# A target effective electron mass among crystals that contain beryllium

Among 11 crystals that contain beryllium, the aim is to find one with an effective electron mass of 0.107 mₑ, within 0.004 mₑ, by calculating the effective electron mass with LDA in GPAW for one candidate after another. Earlier calculations provide the minimum direct gap for every candidate, as collected in the following table.

| candidate | structure | minimum direct gap (eV) |
|---|---|---|
| ZnBeS2 | P3m1 | 3.22 |
| ZnBeTeSe | P3m1 | 1.34 |
| BeCd2Se3 | I-4m2 | 1.01 |
| ZnBeCdTe3 | P3m1 | 1.22 |
| BeCdSeS | R3m | 1.86 |
| Zn3BeSeS3 | P3m1 | 2.44 |
| MgBeHgS3 | P3m1 | 1.28 |
| BeCd2Te2S | I-4m2 | 0.94 |
| BeHgS2 | P-4m2 | 1.12 |
| BeCdSeS | P3m1 | 1.82 |
| BeGaAgS3 | P-1 | 1.94 |

For crystals that contain beryllium, earlier results indicate that the effective electron mass is mostly larger where the minimum direct gap is larger. The search uses this as a guide.

1. The search starts with Zn3BeSeS3, which gives 0.192 mₑ.
2. Too high a result calls for a smaller minimum direct gap, and BeCdSeS (P3m1), with 1.82 eV, gives 0.185 mₑ.
3. That is too high, so a crystal with a smaller minimum direct gap comes next: ZnBeCdTe3, whose minimum direct gap is 1.22 eV. It gives 0.111 mₑ.

The crystal thus meets the target within the tolerance, and the search ended.